Among 10 crystals of space group Immm, one with a longitudinal speed of sound of 6.23 km/s is sought. The tolerance is 0.10 km/s. Calculations run one by one with SevenNet 0.13.0 and SevenNet-0.

The following table shows the mean nearest-neighbour distance for each candidate. The values come from earlier calculations.

| candidate | mean nearest-neighbour distance (Å) |
|---|---|
| Co4Ni | 2.4587 |
| Ti2CrN3 | 2.0826 |
| Y2TaP3O | 2.4222 |
| Ta2CrC3 | 2.1757 |
| HfTi4N5 | 2.1372 |
| Y2TaAs3O | 2.4766 |
| Hf2TiO6 | 2.1341 |
| Mg4CdO5 | 2.1183 |
| YZrB4 | 2.1085 |
| Mn5CoSn6 | 2.6826 |

The choice of candidate follows a rule for crystals of space group Immm. In earlier results, a larger mean nearest-neighbour distance mostly came with a lower longitudinal speed of sound.

Candidate one is YZrB4. The calculated value is 7.89 km/s.

This is above the target. The next candidate should have a larger mean nearest-neighbour distance. The choice is Y2TaP3O (2.4222 Å), which gives 5.33 km/s.

The result falls short. Next comes Ta2CrC3, with a smaller mean nearest-neighbour distance of 2.1757 Å. The calculation gives 6.20 km/s.

The candidate Ta2CrC3 meets the target with 6.20 km/s. The search took three runs.